This study searches for the biaxial strain in the (0001) plane that brings the density of AlGa2In2Sb5 (R3m) to 5.034 g/cm³, to within 0.010 g/cm³, using PBE calculations in the unnamed plane-wave code. Runs can be performed at -0.75, 0, +0.75 and +1.5 %, and at no settings in between.

We start at -0.75 %, where the calculation yields 5.171 g/cm³. At this point the result is too high. It is known that stretching a crystal usually lowers its density. This points the search toward 0 %, where the value is 5.114 g/cm³. According to a straight line through the previous two runs, the target lies at about +1.05 %. At +0.75 %, the setting closest to this, the calculation gives 5.058 g/cm³. The last step brought the value closer but not far enough, so +1.5 % is tried next, with a result of 5.004 g/cm³. Both neighbouring settings, +0.75 % and +1.5 %, miss the tolerance, although the target of 5.034 g/cm³ lies between their results. The search therefore reports +0.75 % as the closest, with 5.058 g/cm³. Interpolating linearly between the two results gives an estimate of about +1.08 %.

Each run mentioned above appears in the table that follows, in the order in which it was performed.

```
strain (%)  density (g/cm³)
-0.75                 5.171
0                     5.114
0.75                  5.058
1.5                   5.004
```